## Finding a target minimum direct gap among crystals of space group I4/m

Among 10 crystals of space group I4/m, we want one whose minimum direct gap is 2.7 eV, within 0.1 eV. The minimum direct gap comes from PBE calculations in VASP 6.6.1, one crystal at a time.

The table below shows the formation energy for each candidate. These values come from earlier calculations.

| candidate | formation energy (eV/atom) |
|---|---|
| Sr2TaBiO6 | −2.5319 |
| Mg2HfSnO6 | −2.3215 |
| Sr2ScSbO6 | −2.7017 |
| Ga2Te5 | −0.2377 |
| La2SnPbS6 | −1.0520 |
| Sr2HfSnO6 | −2.8216 |
| Sr2ScNbO6 | −3.1518 |
| Ca2HfSnO6 | −2.7818 |
| Sr2ZrTiO6 | −3.2281 |
| La2SnPbO6 | −2.2206 |

Among crystals of space group I4/m, the minimum direct gap is mostly smaller where the formation energy is higher. This is known from earlier results. We choose candidates with it in mind.

For Ca2HfSnO6, the first candidate, the minimum direct gap is 4.0 eV. The result is too high. Next comes a crystal with a higher formation energy. We take La2SnPbO6 (−2.2206 eV/atom) and get 1.6 eV. We draw a straight line through the last two results. It points to a formation energy of about −2.4778 eV/atom. The closest remaining crystal is Sr2TaBiO6 (−2.5319 eV/atom). Its result is 2.7 eV. This value is close enough to 2.7 eV. We have found our crystal.